This search looks for the biaxial strain in the (100) plane at which the density of Sr2HfTiO6 (Amm2) equals 6.054 g/cm³, to within 0.030 g/cm³. All runs are done with r2SCAN in the unnamed code. The search is limited to the settings -3, -1.5, 0, +1.5 and +3 %, since runs are possible there and nowhere else.

A first run at -3 % gives 6.576 g/cm³.

The current result is too high, and stretching a crystal usually lowers its density. The search therefore continues with 0 %, which gives 6.295 g/cm³.

A straight line through the last two runs reaches the target at about +2.6 %. The nearest available setting is +3 %, which gives 6.038 g/cm³.

That meets the target within the tolerance, so the search finishes with three runs.